Which of 12 crystals of four elements has a band gap of 0.62 eV, within 0.10 eV? The band gap is calculated for one candidate at a time with HSE06 in the unnamed code.

For each candidate, earlier calculations provide the mean nearest-neighbour distance:

| candidate | structure | mean nearest-neighbour distance (Å) |
|---|---|---|
| Ba2GaFe3O8 | P3 | 1.9906 |
| CuBC4N4 | P-43m | 1.2734 |
| CaAl4As4Se | R3m | 2.4931 |
| TiGeN2O | Cc | 1.7948 |
| Ag2HgSiTe4 | I-42m | 2.6397 |
| Mg2TiGeSe6 | R3 | 2.5522 |
| NiCuAu2Sn4 | C2/m | 2.6200 |
| ZnInCuSe3 | Cm | 2.4674 |
| HfZnCu2Se4 | I-4 | 2.4699 |
| InAu2BS4 | I-4 | 2.1524 |
| ZnAlSbSe | R3m | 2.5181 |
| Mg2GeSnSe6 | R3 | 2.5915 |

Among crystals of four elements, a larger mean nearest-neighbour distance has mostly gone with a smaller band gap in earlier results, and the search uses this as a guide.

The first candidate is InAu2BS4, with a band gap of 1.04 eV. Since the result is too high, the next candidate has a larger mean nearest-neighbour distance. HfZnCu2Se4, with 2.4699 Å, gives 2.10 eV. Contrary to the rule of thumb, the result for HfZnCu2Se4 is further from the target. The mean nearest-neighbour distance alone does not settle the matter, and the search proceeds. For Ag2HgSiTe4, chosen for its larger mean nearest-neighbour distance of 2.6397 Å after a result that was too high, the calculation gives 0.67 eV. Ag2HgSiTe4 meets the target with 0.67 eV, after three runs.